## Finding the biaxial strain in the (001) plane at which NbFeO4 (Cmmm) reaches a target in-plane stress

We look for the biaxial strain in the (001) plane that brings the in-plane stress of NbFeO4 (Cmmm) to 3.6 GPa (tolerance 0.5 GPa), using CHGNet 0.3.0 in the chgnet package. Runs are possible only at -2, -1, +1 and +2 %.

A run at −2 % opens the search with −5.6 GPa. With the value too low, the search turns to −1 %, because more stretching needs more tensile stress. The run gives −2.8 GPa.

The last two runs, joined by a straight line, point to about +1.3 %. The next run, at +1 %, the nearest available setting, gives 2.7 GPa. The result moves closer but still misses the target. A run further on, at +2 %, gives 5.2 GPa. The target, 3.6 GPa, falls between two neighbouring settings, +1 % and +2 %. Neither result lies within the tolerance, so no setting fits. +1 % comes nearest with 2.7 GPa. By linear interpolation, the target corresponds to about +1.4 %.